The task is to find the biaxial strain in the (100) plane that brings the maximum zone-centre phonon frequency without LO shift of PtS (P4_2/mmc) to 456.3 cm⁻¹. A deviation of up to 4.0 cm⁻¹ is accepted. We use PBEsol in VASP 6.6.1. The available settings are -3, -1.5, 0, +1.5 and +3 %. No others can be used.

At 0 %, the first run yields 475.2 cm⁻¹. The result exceeds the target. We need a second point to find the direction. At +3 % we get 437.1 cm⁻¹. Drawing a straight line through the last two results gives about +1.5 %. The run at +1.5 %, the nearest setting, yields 457.0 cm⁻¹. This is within the tolerance, and the search ends.